## Setting the change in volume per atom of Nb4P3C (Pmmm) through the pressure

The aim here is to find the pressure at which Nb4P3C (Pmmm) has a change in volume per atom of −5.0 %, within 0.3 %, using PET-MAD-S 1.6 calculations in UPET 0.3.1. Calculations can be carried out only at 5, 10, 15 and 20 GPa, so any answer is restricted to these settings.

The first run, at 15 GPa, gives −7.2 %.
Too low. A single run cannot indicate the direction of change, so we try 20 GPa next, which gives −9.0 %.
A linear estimate from the last two results puts the target at roughly 8.9 GPa, so the next run is at 10 GPa. It gives −5.1 %.
This meets the target of −5.0 % within the tolerance, which concludes the search.